To settle which biaxial strain in the (0001) plane yields a density of states near the Fermi level of 0.27 states/eV per atom for TiWSe3S (P3m1), within 0.01 states/eV per atom, a series of PBE+D3(BJ) calculations was run in VASP. Runs are available at -4.5, -3, -1.5 and 0 % and at no other settings.

A first calculation at -1.5 % yields 0.23 states/eV per atom.

The result lies below the target. To find out which way to go, a second run is made at -4.5 %, and it gives 0.31 states/eV per atom.

A straight line through the last two runs reaches the target at about -3.0 %. The nearest available setting is -3 %, which gives 0.27 states/eV per atom.

That is within the tolerance, so the search ends there, after three runs.